## Locating the strain along [001] under uniaxial stress at which TaWCN (Pmm2) attains a prescribed density

We ask what strain along [001] under uniaxial stress brings the density of TaWCN (Pmm2) to 14.828 g/cm³, allowing a deviation of 0.030 g/cm³. The answer is sought through calculations with PBE in VASP 6.6.1. The calculations, however, can be carried out only at the settings -1.5, 0, +1.5 and +3 %, and the answer must therefore be sought among these values.

Starting at 0 %, one obtains 15.006 g/cm³. It is known that stretching a crystal usually lowers its density. With the current value too high, this fixes the side on which the search must continue, and the run with +1.5 % returned 14.880 g/cm³. The last step went the right way but not far enough, so the next run goes further, to +3 %. It gives 14.751 g/cm³. With +1.5 % and +3 % adjacent among the available settings and their results lying on opposite sides of 14.828 g/cm³, no setting remains that could satisfy the tolerance. The nearest result, 14.880 g/cm³, comes from +1.5 %. A linear estimate between the two suggests that the target would be met at about +2.1 %.